Our goal: tune the share of O replaced by S until the lattice parameter a of Zr2HfTiO8 (C222) comes to 7.0055 Å, to within 0.0100 Å. Each run is a MACE-MPA-0+D3(BJ) calculation done in MACE. Keep in mind that runs are possible only at 0, 12.5, 75 and 100 %, and at no other setting.

A first run at 0 % gives 5.6223 Å. Since the first run sat at one end of the range and its value was already too low, there is only one direction left to go. So we move to 75 %, which gives 7.0001 Å. That is within the tolerance of the target, so the search ends here.